# Which of the crystals that contain iodine has the wanted mean nearest-neighbour distance

We search 11 crystals that contain iodine for a mean nearest-neighbour distance of 3.077 Å, within 0.030 Å, calculating one candidate at a time with PBE+D3(BJ) in GPAW.

Each candidate's mean atomic mass is already available, as listed here.

```
candidate	structure	mean atomic mass (u)
CdI2	P3m1	122
SbI3	P-31m	126
Zn2IN	P3m1	68
BiI2	I4/mmm	154
Bi3SbI12	R3	142
ZnPb2I6	P3m1	138
MgI2	P4/mmm	93
HfSnI8	P2	131
ZnAl2P2I2	Fmm2	62
ScCuI3Br	Cm	95
MgCdPI	P3m1	74
```

Among crystals that contain iodine, a higher mean atomic mass has mostly gone with a larger mean nearest-neighbour distance in earlier results, and the search uses this.

Starting with ScCuI3Br, we obtain a mean nearest-neighbour distance of 2.695 Å.

This is too low, so a crystal with a higher mean atomic mass is next: HfSnI8, with 131 u. It gives 2.797 Å.

Too low. The next candidate should have a higher mean atomic mass, so we take BiI2 (154 u). Its result is 3.360 Å.

The last two results, joined by a straight line, reach the target at a mean atomic mass of about 142 u. Next comes Bi3SbI12, the closest left at 142 u, which gives 3.066 Å.

Its value matches the target of 3.077 Å within the tolerance, so this is the crystal the search looked for.